A density of states near the Fermi level of 0.15 states/eV per atom, within 0.02 states/eV per atom, is the target. The 12 candidates are sheets that contain antimony, and each is calculated individually with rev-vdW-DF2 in VASP 6.6.1. Earlier calculations give the mean nearest-neighbour distance of every candidate. These values are collected in the table below.

| candidate | form | mean nearest-neighbour distance (Å) |
|---|---|---|
| NiSb2Te4 | single layer | 2.8537 |
| FeBiSbTe4 | 2 layers | 2.9306 |
| AlAgSb2Se5 | single layer | 2.7235 |
| CrSbS3 | single layer | 2.4106 |
| GeSb2S4 | parallel, S over Sb | 2.6572 |
| GeSb2Se4 | parallel, Se over a deeper Se | 2.7880 |
| GaSb | turned 180°, Sb over Ga | 2.7965 |
| CoSb2Te4 | 2 layers | 2.8409 |
| GaSb3Te2Se4 | 2 layers | 2.7925 |
| GaSbTeSe2 | single layer | 2.7094 |
| GaGeSbTe4 | single layer | 2.9067 |
| ZnGeSb2 | 3 layers | 2.7961 |

For sheets that contain antimony, earlier results link mean nearest-neighbour distance and density of states near the Fermi level. Those with a larger mean nearest-neighbour distance mostly have a higher density of states near the Fermi level. This relation guides the choice.

The search starts with ZnGeSb2, which gives 0.36 states/eV per atom. The result is above the target. The next candidate, GeSb2S4, has a smaller mean nearest-neighbour distance of 2.6572 Å and gives 0.12 states/eV per atom. A straight line through the last two points indicates a mean nearest-neighbour distance of about 2.6746 Å, and GaSbTeSe2, whose mean nearest-neighbour distance of 2.7094 Å is the nearest among the rest, returns 0.15 states/eV per atom. This crystal is therefore the one that was sought.